**Matching a target ionisation energy within films that contain zinc**

One candidate at a time, HISS runs in the unnamed plane-wave code look for a crystal among 12 films that contain zinc with an ionisation energy of 7.44 eV, within 0.10 eV. Relaxation of the structures was done earlier with HSE06, not with the method used here.

From earlier calculations, the candidates have the following band gaps:

```
candidate          crystal structure    film  band gap (eV)
Ba2ZnAsN(010)                 P2_1/m   4.1 Å           1.47
ZnSe(11-20)                      R3m  10.0 Å           3.31
Mg2ZnCdSe4(100)                I-42m   8.9 Å           1.46
ZnAlPS(11-20)                    R3m   9.6 Å           2.87
Zn2Cd2SeS3(11-20)                R3m   6.0 Å           3.27
ZnCN2(110)                     I-42d  15.5 Å           5.09
ZnSiO3(11-20)                    R-3   4.8 Å           5.57
ZnTe(11-20)                   P6_422   5.0 Å           2.10
ZnP2(100)                     Pna2_1   9.2 Å           2.35
MgZn2P2(11-20)                 P-3m1   7.8 Å           1.94
ZnMoO4(110)                     P2/c   3.6 Å           5.70
TaZn2N3(100)                  Cmc2_1  14.6 Å           3.98
```

Among films that contain zinc, those whose band gap is larger have mostly shown a higher ionisation energy in earlier results. The search uses this as a guide. Starting with Ba2ZnAsN(010), the calculated ionisation energy is 2.68 eV. The result is too low. Next comes ZnMoO4(110), whose band gap is larger (5.70 eV). It gives 9.41 eV. A straight line through the last two results puts the target at a band gap of about 4.46 eV. Of those left, TaZn2N3(100) comes nearest (3.98 eV) and gives 6.61 eV. To go up, the next choice is ZnCN2(110), whose band gap of 5.09 eV is larger. It gives 7.38 eV. With this result the search has found its crystal, after four runs.